The question addressed is at which biaxial strain in the (001) plane the minimum direct gap of SiGeO4 (P2_1) comes to 4.441 eV, within 0.003 eV. It is answered with RPBE calculations in VASP 6.6.1. The crystal structures had been relaxed beforehand with PBE. Runs are possible only at the following settings: -3, -1.5, 0, +1.5 and +3 %.

A value of 4.414 eV results from the initial run at 0 %. The value lies below the target. To establish the direction, a further run is made at −3 %, which gives 4.441 eV. This lies within the tolerance of the target, and the search is stopped here.